## Identifying a crystal with the target volume per atom among crystals of three elements

Candidates from 11 crystals of three elements are calculated one by one with SCAN in VASP 6.6.1 until one has a volume per atom of 15.80 Å³ within 0.80 Å³.

For all candidates, the mean atomic mass is known beforehand and listed below.

| candidate | mean atomic mass (u) |
|---|---|
| Ag2AuSn (Heusler) | 132.85 |
| MgBeC4 (Cmmm) | 13.56 |
| Cs2SnBr6 (Fm-3m) | 95.99 |
| Li2PbO2 (C2/c) | 50.62 |
| TaCuIr2 (P4/mmm) | 157.23 |
| HfTi2N3 (P-3m1) | 52.71 |
| SiGeO4 (P-42_1m) | 27.45 |
| ZrBeSi (P6_3/mmc) | 42.77 |
| MgSiN2 (I-42d) | 20.10 |
| EuGeN2 (P3m1) | 63.15 |
| Pb2TeS (P4/mmm) | 143.51 |

The choice uses the trend found earlier for crystals of three elements: a higher mean atomic mass mostly comes with a larger volume per atom.

1. Cs2SnBr6 comes first and gives 36.18 Å³.
2. Too high. The next candidate has a lower mean atomic mass: MgBeC4, at 13.56 u, gives 11.20 Å³.
3. Linearly, the last two results point to a mean atomic mass of about 28.74 u. Among the remaining candidates, SiGeO4 (27.45 u) is closest. It gives 8.56 Å³.
4. The result for SiGeO4 moved away from the target, against the rule of thumb, so the mean atomic mass is not all that counts. The search continues. Since the result is too low, we turn to a higher mean atomic mass and take EuGeN2 (63.15 u). It gives 15.59 Å³.

This is the crystal sought, and the search ends.